For HfCoSi (half-Heusler), the question is which pressure gives a lattice parameter a of 5.6733 Å, within 0.0060 Å. Calculations with PBEsol, run in GPAW 26.7.0, are used to answer it. For this question, results exist at 0, 3, 6 and 12 GPa only.

We begin at 0 GPa, where the calculation gives 5.7368 Å. Because pressure usually shortens the lattice parameters, a result that is too high tells us which side to search on. The next run uses 6 GPa and gives 5.6727 Å. This is within the tolerance, so the search ends here.